# Finding a crystal with a given formation energy among crystals of space group P4/mmm that contain sulfur

The aim is to find, among 10 crystals of space group P4/mmm that contain sulfur, one with a formation energy of -0.762 eV/atom, within a tolerance of 0.080 eV/atom. The calculations use PBE in VASP and are done one candidate at a time. The table below lists the volume per atom of each candidate, taken from earlier calculations.

```
candidate   volume per atom (Å³)
MoTeS6                    29.922
GdTiSO2                   14.881
InTlSeS                   25.550
Na2HgSI                   31.359
SnPbTeS                   30.673
YTiSO2                    14.652
MgHgS2                    20.054
MgSn3Pb2S6                24.878
Sn2SeS                    26.371
MgSnSeS                   23.382
```

We rely on a trend seen in earlier results for crystals of space group P4/mmm that contain sulfur. Those with a larger volume per atom mostly have a higher formation energy.

The first candidate is Sn2SeS, whose formation energy comes out at -0.417 eV/atom. Since the result exceeds the target, the next choice is MgSnSeS, whose volume per atom of 23.382 Å³ is smaller. It yields -0.750 eV/atom. The search therefore ends with this crystal.